The question is at which pressure the density of GeSnTeS (P4/mmm) reaches 5.81 g/cm³, within 0.03 g/cm³. This can be answered with calculations using vdW-DF-C09 in SIESTA. Runs can be set up at 0, 2, 4 and 8 GPa, but not at any setting other than these.

A first run at 0 GPa comes out at 5.54 g/cm³. So far the result is too low, and because pressure raises the density, the search moves to 2 GPa. That run gives 5.74 g/cm³. That moved in the right direction but not far enough. Going further, to 4 GPa, gives 5.91 g/cm³. Between the neighbouring settings 2 GPa and 4 GPa the result passes through 5.81 g/cm³, but neither run lands within tolerance, so no setting qualifies. The nearest is 2 GPa, giving 5.74 g/cm³. A linear estimate between the two places the target near 2.8 GPa.